There are 8 crystals that contain bromine to choose from. We want an effective electron mass of 0.180 mₑ, with a tolerance of 0.007 mₑ. Elk 10.4.9 computes one candidate at a time with PBEsol.

The table gives the band gap for each candidate. These values come from earlier calculations.

\begin{tabular}{lr}
\hline
candidate & band gap (eV) \\
\hline
AgBr (rock salt) & 0.492 \\
NaBr (rock salt) & 4.081 \\
NaAgBr2 (P4/mmm) & 0.801 \\
Cs2IBr (P4/mmm) & 4.002 \\
CsSrBrCl2 (P4mm) & 4.681 \\
K2IBr (P4/mmm) & 4.011 \\
Tl2IBr (P4/mmm) & 1.483 \\
TlBr (CsCl type) & 1.590 \\
\hline
\end{tabular}

Earlier results for crystals that contain bromine show a pattern. Those with a larger band gap mostly have a larger effective electron mass. This guides the choice.

We start with Cs2IBr. The result is 0.356 mₑ.

The result lies above the target. So we move to a smaller band gap. AgBr, with 0.492 eV, gives 0.182 mₑ.

This crystal meets the target of 0.180 mₑ. The search stops here.